For 9 crystals of space group Pm that contain sulfur, the question is which one reaches a formation energy of -0.72 eV/atom within 0.02 eV/atom. One candidate after another is calculated with rev-vdW-DF2, using CP2K.

Values of the volume per atom, taken from earlier calculations, are shown for every candidate in the table.

```
candidate,volume per atom (Å³)
NbWS4,18.38
Ge4Se3S,23.66
MoSeS,19.63
W3MoTe2Se2S4,20.81
HfPtTe2S2,24.56
V2W2SeS7,18.06
W2Mo2SeS7,18.48
W3MoTe4S4,22.23
WMo3S8,18.38
```

Among crystals of space group Pm that contain sulfur, a larger volume per atom has mostly gone with a higher formation energy in earlier results. The choice of candidate follows this.

For the first candidate, W2Mo2SeS7, the formation energy comes out as -0.98 eV/atom.

A larger volume per atom is needed after this low result, and W3MoTe2Se2S4, at 20.81 Å³, is calculated next, giving -0.65 eV/atom.

A linear estimate puts the target at a volume per atom of about 20.32 Å³. Of the remaining crystals, MoSeS is nearest, at 19.63 Å³, and it yields -0.84 eV/atom.

The search ended without a match. Based on the results gathered and the rule that guided the search, the wanted crystal was expected to have a volume per atom between 19.63 Å³ and 20.81 Å³, yet none of the untried candidates fell within that range. The closest result was that of W3MoTe2Se2S4, at -0.65 eV/atom.